For AlInCdO4 (Imma), which biaxial strain in the (001) plane gives a band gap of 2.76 eV, within 0.01 eV? I find out by running HSE06@PBE calculations in GPAW. The crystal structures come from an earlier relaxation with PBE. For this exercise, runs are possible at 0, +1.5, +3 and +4.5 % only.

I begin with +4.5 %, which yields 2.57 eV. Because the first setting was already the last one available in its direction, a value that is too low leaves me with one side to search. I pick +3 % and obtain 2.66 eV. I fit a straight line to the last two runs and read off about +1.3 %. The run at +1.5 %, the nearest available setting, gives 2.75 eV. The result lies within the tolerance, so I am done after three runs.